Among 11 crystals of space group F-43m that contain hydrogen, one with a lattice parameter a of 7.708 Å, within 0.030 Å, is sought. The lattice parameter a is obtained with PBE in SIESTA, one candidate per run.

The mean atomic mass is already known for every candidate and is listed below.

| candidate | mean atomic mass (u) |
|---|---|
| SrMgFeH6 | 19 |
| BaSrFeH6 | 32 |
| BaMgFeH6 | 25 |
| MgFePbH6 | 33 |
| BaCaFeH6 | 27 |
| BaGaCuH6 | 31 |
| BaCdFeH6 | 35 |
| BaAlCuH6 | 26 |
| BaInCuH6 | 36 |
| CaMgFeH6 | 14 |
| NaLiSiH6 | 7 |

In earlier results for crystals of space group F-43m that contain hydrogen, the mean atomic mass and the lattice parameter a mostly rise together: a higher mean atomic mass comes with a larger lattice parameter a. This is used to select candidates.

BaCaFeH6 is calculated first and gives 7.526 Å.

The value falls short of the target, so the search moves to a higher mean atomic mass. BaSrFeH6, at 32 u, gives 7.690 Å.

The result matches the target of 7.708 Å within the tolerance, so this crystal is the one sought.